### The strain along [100] under uniaxial stress that gives Cu3AgO2 (Cmce) a chosen volume per atom

This entry records a search for the strain along [100] under uniaxial stress at which Cu3AgO2 (Cmce) attains a volume per atom of 13.813 Å³ to within 0.004 Å³, using PBEsol in VASP. Calculations for this entry are available only at -2, -1, 0, +1 and +2 %.

A first calculation at 0 % returns 13.838 Å³. The value so far is too high, and since stretching a crystal usually gives it more volume, the next setting to try is -1 %, which gives 13.814 Å³. The value is close enough to the target of 13.813 Å³, which ends the search after two runs.